Finding the shear strain between [1-100] and [0001] that gives TaB2 (P6/mmm) its target maximum zone-centre phonon frequency without LO shift

For TaB2 (P6/mmm), we are looking for the shear strain between [1-100] and [0001] that gives a maximum zone-centre phonon frequency without LO shift of 808.52 cm⁻¹ within 0.50 cm⁻¹. Each run is an r2SCAN calculation in the unnamed plane-wave code. For now, the set of settings we can run is limited to 0, +1.8, +3.6 and +5.4 %.

First up is the run at 0 %, which gives 805.18 cm⁻¹. A value that is too low from the very end of the range narrows things down to one side. Our next run therefore used +1.8 %, and it returned 805.57 cm⁻¹. The value moved toward the target but fell short, so the next run is further along, at +3.6 %, giving 808.18 cm⁻¹. With that inside the tolerance, we can stop. The search used three runs altogether.